### Finding a crystal with a given ionisation energy among films that contain aluminium

The aim is to find which of 9 films that contain aluminium has an ionisation energy of 6.77 eV, within 0.10 eV. The ionisation energy is calculated with HSE06@PBE in GPAW 26.7.0, one candidate at a time. The calculations start from structures that had previously been relaxed with PBEsol. The table below gives the band gap of each candidate, taken from earlier calculations.

| candidate | crystal structure | film | band gap (eV) |
|---|---|---|---|
| AlInAsP(11-20) | R3m | 8.2 Å | 1.9 |
| Al2SiGeO7(010) | Cm | 11.8 Å | 4.8 |
| Al3SbAs2(11-20) | P3m1 | 4.1 Å | 2.4 |
| AlGa2P3(100) | Imm2 | 3.9 Å | 2.8 |
| Al2O3(100) | C2/m | 17.2 Å | 6.2 |
| GaAlN2(100) | Pmn2_1 | 6.3 Å | 3.6 |
| Al2SbP(11-20) | P3m1 | 8.2 Å | 1.8 |
| AlN(11-20) | P6_3/mmc | 6.6 Å | 3.2 |
| NaLiAl2Se4(100) | C222_1 | 9.1 Å | 2.0 |

In earlier results for films that contain aluminium, candidates with a larger band gap have mostly had a higher ionisation energy. This is used here to narrow the choice.

The search starts with AlInAsP(11-20). Its calculated ionisation energy is 5.73 eV. Since the last result is too low, AlN(11-20) is chosen next for its larger band gap of 3.2 eV. The calculation gives 5.72 eV. The result for AlN(11-20) went in the opposite direction to what the rule of thumb suggests, so the band gap is not the whole story. We go on with the search. As the result falls short of the target, we turn to a crystal with a larger band gap, namely Al2SiGeO7(010) (4.8 eV), which yields 8.50 eV. A straight line through the last two results puts the target at a band gap of about 3.8 eV. Of the candidates left, GaAlN2(100) (3.6 eV) comes nearest, and it gave 6.77 eV. After four runs, the target is reached: GaAlN2(100) gives 6.77 eV, close enough to 6.77 eV.